Which of 14 crystals of space group C2/m has a Debye temperature of 380.3 K (tolerance 10.0 K)? Candidates are evaluated sequentially with CHGNet 0.3.0 in the chgnet package. For each candidate, the mean nearest-neighbour distance is available from earlier calculations and is given in the table below.

| candidate | mean nearest-neighbour distance (Å) |
|---|---|
| Er2Si2O7 | 1.7517 |
| Sc2Si2O7 | 1.7230 |
| Li2TiCoO4 | 2.0306 |
| CaFeBrO2 | 2.2443 |
| Na2MnFeF6 | 2.1561 |
| Mn4ZnO8 | 1.9880 |
| Sr4MnCuO6 | 2.1355 |
| Y2Si2O7 | 1.7576 |
| Na2CoSnO4 | 2.1866 |
| TaV3O8 | 1.9558 |
| HfTi2NbO8 | 2.0135 |
| Na2FeCoF6 | 2.1237 |
| Ti2NbVO8 | 1.9864 |
| ZrTi2NbO8 | 2.0147 |

For crystals of space group C2/m, a lower Debye temperature is mostly found together with a larger mean nearest-neighbour distance, according to earlier results. Candidates are chosen accordingly.

1. The first calculation, for Y2Si2O7, yields 506.4 K.
2. This is above the target, so the next candidate has a larger mean nearest-neighbour distance: TaV3O8, with a mean nearest-neighbour distance of 1.9558 Å. It gives 475.3 K.
3. The next candidate, Sr4MnCuO6, has a larger mean nearest-neighbour distance of 2.1355 Å, chosen because the last result was too high. Its result is 375.3 K.

The crystal therefore matches the target of 380.3 K within tolerance, after three runs.